## Finding the right biaxial strain in the (0001) plane for a chosen volume per atom in Se (P3_221)

At which biaxial strain in the (0001) plane does the volume per atom of Se (P3_221) reach 27.22 Å³, within 0.04 Å³? Calculations with r2SCAN+D3(BJ) in VASP 6.6.1 can answer this. Runs were possible at a fixed set of settings only. These were -1, -0.5, 0, +0.5 and +1 %.

At 0 %, the calculation gives 27.01 Å³. The current value is too low. Here the physics helps, since stretching a crystal usually gives it more volume. The next setting is therefore +0.5 %. It gives 27.22 Å³. That meets the target of 27.22 Å³, so the search is over.